The question is this. At which biaxial strain in the (001) plane does the density of TaWN2 (Imm2) reach 15.213 g/cm³, within 0.020 g/cm³? We answer it with calculations using PBE in VASP. The choice is restricted. Runs are possible at 0, +0.5, +1 and +1.5 %, and not at values in between.

At +1.5 %, the starting point, the value comes out as 15.002 g/cm³. Here the result is too low. Since stretching a crystal usually lowers its density, we can tell where to look rather than guess. The next run uses +1 %, and it yields 15.106 g/cm³.

A linear estimate from the last two runs puts the target at about +0.49 %. The closest setting we can use is +0.5 %, and it gives 15.212 g/cm³. That value is near enough to the target, so we stop after three runs.